Finding the biaxial strain in the (001) plane at which YGaN2 (P-4m2) reaches a wanted mean nearest-neighbour distance

Using SIESTA with PBEsol, we search for the biaxial strain in the (001) plane at which the mean nearest-neighbour distance of YGaN2 (P-4m2) equals 2.060 Å, allowing 0.001 Å. Runs can be performed at -3, -2, -1 and 0 %, but not at any intermediate setting.

The first calculation, at 0 %, yields 2.076 Å. Given that stretching a crystal usually moves its atoms apart, we step from a result that is too high to −2 %. There we find 2.065 Å. Drawing a straight line through the latest two points puts the target near −2.9 %. At −3 %, the closest setting, the result is 2.058 Å. The target of 2.060 Å lies between the results for −3 % and −2 %, which are neighbouring settings, but neither is within the tolerance. The closest is −3 %, with 2.058 Å. A straight line between the two results reaches the target at about −2.7 %.

Below is a summary of every run so far, listed in the order they were done.

```
strain (%)  mean nearest-neighbour distance (Å)
0                                         2.076
−2                                        2.065
−3                                        2.058
```